I searched for the share of Ge replaced by Pb that gave ScTaGe4 (F222) a density of states near the Fermi level of 0.55 states/eV per atom within 0.01 states/eV per atom, calculating each setting with PBE in CP2K. Runs were possible at 0, 25, 50, 75 and 100 % and at no other settings.

Starting at 25 %, I got 0.43 states/eV per atom. Too low, and one point was not enough to know the direction. A second run at 75 % gave 0.55 states/eV per atom. With that run inside the tolerance, the search was complete after two runs.